### Crystals of two elements screened for a prescribed phonon-limited resistivity at 300 K

Among 14 crystals of two elements, the one with a phonon-limited resistivity at 300 K of 52 μΩ cm, within 1 μΩ cm, is sought. The phonon-limited resistivity at 300 K is calculated with r2SCAN in the unnamed plane-wave code for one candidate at a time. Earlier calculations provide the Fermi velocity for each candidate. These values are collected below.

```
candidate,mean Fermi velocity (×10⁵ m/s)
ZrN (rock salt),10.5
VW2 (I4/mmm),6.9
TaW2 (I4/mmm),7.9
TiS (NiAs type),2.7
CaMg3 (Fm-3m),6.8
TaRh3 (Cu3Au type),5.6
Al2Cu (antifluorite),11.8
Zr3Al (Cu3Au type),3.3
Pt3W (I4/mmm),4.5
TiIr3 (I4/mmm),4.0
In2Au (antifluorite),12.0
HfH2 (I4/mmm),5.1
HfAl3 (Cu3Au type),8.5
NiIr (R-3m),4.0
```

In earlier results for crystals of two elements, the phonon-limited resistivity at 300 K is mostly lower when the Fermi velocity is higher. The selection of candidates is based on this. As the first candidate, ZrN is calculated, and its phonon-limited resistivity at 300 K comes out as 15 μΩ cm. The last result falls short of the target. A candidate with a lower Fermi velocity is therefore calculated: TiS (2.7 ×10⁵ m/s), which yields 52 μΩ cm. The target is thereby met within the tolerance, and this crystal is taken as the one looked for.